At what biaxial strain in the (001) plane does the volume per atom of Ni3PtSi2Ge2 (P4mm) come to 12.89 Å³, within a tolerance of 0.02 Å³? This is settled by calculations at the SevenNet-l3i5 level in SevenNet 0.13.0. Calculations are, however, available only at -3, -2, -1 and 0 %, so the answer must be drawn from these settings alone.

We begin at 0 %, which gives 13.33 Å³. It is known that stretching a crystal usually gives it more volume. As the result obtained so far is too high, the search moves accordingly to -2 %, where the value is 13.04 Å³. On a linear estimate, the target should be met at approximately -3.0 %. The closest setting on offer is -3 %, and there the result is 12.90 Å³. This falls within the tolerance, and the search concludes after three runs.